Using PBE in the unnamed plane-wave code, we calculate the density of 11 crystals that contain nitrogen one by one until one reaches 14.3 g/cm³ within 0.4 g/cm³. The candidates and their known mean atomic masses are listed below.

```
candidate          mean atomic mass (u)
ScAl2InN4 (P3m1)                     34
WN (P6_3/mmc)                        99
LaY4N5 (R-3m)                        56
TiMo5N6 (P-3m1)                      51
Sc2Al3GaN6 (C2/m)                    27
TaNb3N4 (Pm)                         64
GaN (WC type)                        42
TaN (wurtzite)                       97
Zr2NbAl3N6 (P3m1)                    37
ZnNiIN (R3m)                         66
Ta2WCN2 (Pm)                         98
```

The choice is guided by earlier results for crystals that contain nitrogen: there, a higher mean atomic mass mostly means a higher density.

The first candidate is LaY4N5, with a density of 6.0 g/cm³.

Too low. We move to a higher mean atomic mass and take Ta2WCN2 (98 u), which gives 14.2 g/cm³.

That matches the target of 14.3 g/cm³, so this crystal is the one sought. The search ends after two runs.